Selection of a crystal from crystals of space group C222 by its transverse speed of sound

The question is which of 8 crystals of space group C222 has a transverse speed of sound of 5.7 km/s, within 0.1 km/s. The transverse speed of sound is calculated for one candidate at a time with PBEsol in the unnamed plane-wave code.

Values of volume per atom known from earlier calculations are listed below for each candidate:

| candidate | volume per atom (Å³) |
|---|---|
| Zn3CdAs8 | 21.695 |
| AlGa2In3P6 | 22.677 |
| TiTa2Si6 | 14.133 |
| Al5InP6 | 21.181 |
| Al2Ga3InAs6 | 23.572 |
| Zr2TaGe6 | 16.950 |
| Ti2TaSi6 | 13.972 |
| TiV2Si6 | 12.876 |

Earlier results for crystals of space group C222 indicate that those with a larger volume per atom mostly have a lower transverse speed of sound, and the choice was guided by this. The search begins with Zr2TaGe6. Its transverse speed of sound comes out as 3.5 km/s. The value is too low. A candidate with a smaller volume per atom, Ti2TaSi6 at 13.972 Å³, was calculated next and yields 4.9 km/s. As the result is below the target, TiV2Si6 was chosen next for its smaller volume per atom (12.876 Å³). This gives 5.7 km/s. This crystal is thus the one that was sought, found after three runs.